The lattice parameter a of CuPtTe2 (P4/mmm) is to be brought to 3.89 Å, with a tolerance of 0.02 Å, by varying the share of Te replaced by S. All values are obtained from r2SCAN calculations in VASP 6.6.1. The settings at which a calculation may be performed are restricted to 0, 25, 50, 75 and 100 %.

A starting value of 3.51 Å is obtained at 100 %. At the first setting, which lies at one end of those available, the value is too low. It follows that the next candidate is 75 %. This run gives 3.60 Å. The last step went in the right direction but not far enough, so the setting is moved further, to 25 %. This gives 3.80 Å. Drawing a straight line through the two most recent results places the target at about 2 %. The calculation is carried out at 0 %, the setting closest to this, giving 3.90 Å. This value is accepted, as it lies within the tolerance of the target.